# Adjustment of thickness of a film with (110) faces to obtain a prescribed band gap for GaAs (zinc blende)

This section describes a search for the thickness of a film with (110) faces that brings the band gap of GaAs (zinc blende) to 1.090 eV, with a tolerance of 0.040 eV. All runs use vdW-DF-C09 in SIESTA. Only the settings 4, 8, 12.1 and 16.1 Å are available for runs.

A first calculation at 16.1 Å yields 0.815 eV. With the first run made at a limit of the range and its value too low, settings on only one side are left for consideration. 12.1 Å is selected next. The result is 0.958 eV.

The direction of the last step was correct, but its size was too small. A further step to 4 Å gives 1.569 eV. With the target between the values found at 4 Å and 12.1 Å, the search continues at 8 Å, where the result is 1.071 eV. With this result inside the tolerance, the search is complete after four runs.

The runs are summarized in the following table in chronological order.

```
thickness (Å),band gap (eV)
16.1,0.815
12.1,0.958
4,1.569
8,1.071
```